Setting the strain normal to the plane of LaCuSO (P4/nmm) by way of the biaxial strain in the (001) plane

At which biaxial strain in the (001) plane does the strain normal to the plane of LaCuSO (P4/nmm) reach -1.74 %, within 0.20 %? Calculations with PBEsol in VASP 6.6.1 should answer this. The available settings are -2, -1, +1 and +2 %, and no others.

The first run, at -2 %, gives 2.20 %.

The value so far is too high. Since a crystal that is stretched in a plane usually gets thinner across it, the next setting to try is -1 %. It gives 1.10 %.

Drawing a straight line through the last two results gives roughly +1.6 %. The nearest setting we can use is +2 %, and it gives -2.22 %.

The results at -1 % and +2 % lie on either side of the target. A run at +1 %, between the two, gives -1.10 %.

Between +1 % and +2 % there are no other settings, and the target of -1.74 % lies between their results. Neither result is within the tolerance, so no setting fits. The best we have is +2 %, giving -2.22 %. A linear estimate places the target near +1.6 %.